Here we search for one setting. What strain along [110] under uniaxial stress brings the mean nearest-neighbour distance of Ba2TaFeO6 (P4/mmm) to 2.1310 Å? We accept any result within 0.0008 Å. The runs use VASP 6.6.1 with r2SCAN. The answer must come from the settings we can actually run. Those are -4.5, -3, -1.5 and 0 %, and only those.

Run one, at 0 %, gives 2.1477 Å. We are too high at the moment. Recall that stretching a crystal usually moves its atoms apart. This points us to −3 %, which gives 2.1391 Å.

A linear estimate gives about −5.8 %. We pick −4.5 %, the closest available setting. The run gives 2.1308 Å. That is within the tolerance, so the search ends.